## Looking for a target transverse speed of sound among crystals that contain hafnium

Goal: among 14 crystals that contain hafnium, find one whose transverse speed of sound is 5.1 km/s, allowing 0.1 km/s either way. We run r2SCAN in VASP 6.6.1 for one candidate at a time. The mean atomic mass is already known for every candidate, as listed below.

| candidate | mean atomic mass (u) |
|---|---|
| Hf3CrN4 (Pm-3m) | 80.44 |
| HfV3C4 (Pm-3m) | 47.42 |
| YZrHf2 (Pmm2) | 134.28 |
| HfSF2 (P4/mmm) | 62.14 |
| HfCu (CsCl type) | 121.02 |
| HfPN3 (Amm2) | 50.30 |
| HfNiSn (half-Heusler) | 118.63 |
| Hf2SiGeO8 (I-4m2) | 48.81 |
| HfBeAg2S4 (I-42m) | 66.44 |
| ZrHfCN (P4/mmm) | 73.93 |
| BaCaHf2O6 (Pmm2) | 63.04 |
| Hf2TeN2 (P-3m1) | 102.52 |
| HfWC (P3m1) | 124.78 |
| Zr3HfO8 (I-42m) | 48.35 |

In earlier results for crystals that contain hafnium, the crystals with a lower transverse speed of sound were mostly the ones with a higher mean atomic mass, so we use the mean atomic mass to guide the search. The first candidate is Hf2SiGeO8, and its transverse speed of sound comes out as 3.8 km/s. Too low, so the next candidate should have a lower mean atomic mass. We take HfV3C4 (47.42 u) and get 5.1 km/s. This is close enough to the target of 5.1 km/s, so the search ends with this crystal after two runs.